## Search over thickness of a film with (001) faces for a target minimum direct gap in LiScO2 (P4_12_12)

Calculations with PBEsol in VASP serve to locate the thickness of a film with (001) faces at which LiScO2 (P4_12_12) reaches a minimum direct gap of 3.48 eV, within 0.01 eV. Only the settings 4.9, 6.6, 8.2 and 9.9 Å were available for the runs.

The search begins at 9.9 Å, with a result of 3.51 eV. With the first setting already at the limit of the range and its result too high, every remaining candidate lies on one side. Next in line is 6.6 Å, with a result of 3.43 eV. The target lies between the results at 6.6 Å and 9.9 Å, so the next run is at 8.2 Å, between them. It gives 3.48 eV. This is within the tolerance, and the search ends after three runs.

Below, the runs are collected in the order in which they were performed.

| thickness (Å) | minimum direct gap (eV) |
|---|---|
| 9.9 | 3.51 |
| 6.6 | 3.43 |
| 8.2 | 3.48 |